The aim is to find the pressure at which Mg2SiO4 (Pnma) has a change in volume per atom of -4.104 %, to within 0.200 %. The runs use PET-OMat-S in UPET 0.3.1. We can only run the calculations at 1.5, 3, 4.5 and 6 GPa.

First setting: 6 GPa. Result: -4.541 %. The value from the first run, made at the extreme setting, is too low. With only one direction left, we take 4.5 GPa next. The result is -3.507 %. Between the neighbouring settings 4.5 GPa and 6 GPa lies the target of -4.104 %, and neither result is within the tolerance. The nearest is 6 GPa, at -4.541 %. Linear interpolation between the two results places the target at roughly 5.4 GPa.